Controlling the volume per atom of CoCu2Ag (C2/m) by biaxial strain in the (001) plane

Calculations with EAM in LAMMPS serve to find the biaxial strain in the (001) plane that brings the volume per atom of CoCu2Ag (C2/m) to 13.37 Å³, to within 0.01 Å³. Calculations are available only at 0, +1, +2 and +3 %, so the answer must be chosen from these settings.

A first calculation at +2 % yields 13.41 Å³. It is known that stretching a crystal usually gives it more volume. The present value is too high, so the search moves to 0 % and obtains 13.33 Å³. A linear estimate from the last two results puts the target at about +1.0 %, so the run is made at +1 %, the closest setting available, and gives 13.37 Å³. This agrees with the target of 13.37 Å³ within the tolerance, so the search ends after three runs.

All runs discussed so far are collected in the following table in chronological order.

| strain (%) | volume per atom (Å³) |
|---|---|
| 2 | 13.41 |
| 0 | 13.33 |
| 1 | 13.37 |